This part concerns Li2Se (antifluorite). Using r2SCAN calculations in VASP, I search for the strain along [001] under uniaxial stress at which its volume per atom is 17.984 Å³, give or take 0.020 Å³. I can only run calculations at the following settings: -1.6, -0.8, 0, +0.8 and +1.6 %.

My first calculation was at 0 %. The result is 17.899 Å³.

The value so far was too low. Since stretching a crystal usually gives it more volume, I moved to +0.8 %, on the side this points to, and obtained 17.985 Å³.

This meets the target within the tolerance, so I concluded the search after two runs.

To reach exactly 17.984 Å³, the interpolated setting would be about +0.791 %.